The aim is to find the biaxial strain in the (010) plane at which Zn2SiGeN4 (Pc) has a minimum direct gap of 2.73 eV, to within 0.04 eV. Calculations use PBEsol in VASP. We can run the calculation at -3, -1.5, 0, +1.5 and +3 %, but not at any other setting.

A first run at -1.5 % yields 2.90 eV.

This is too high, and one run does not show which way to go. A second run at +1.5 % gives 2.50 eV.

The straight line through the last two results meets the target at roughly -0.2 %. Running at the nearest setting, 0 %, gives 2.74 eV.

That meets the target of 2.73 eV within the tolerance. The search ends after three runs.

Every run described above appears in the following table, in order of execution.

```
strain (%)  minimum direct gap (eV)
-1.5                           2.90
1.5                            2.50
0                              2.74
```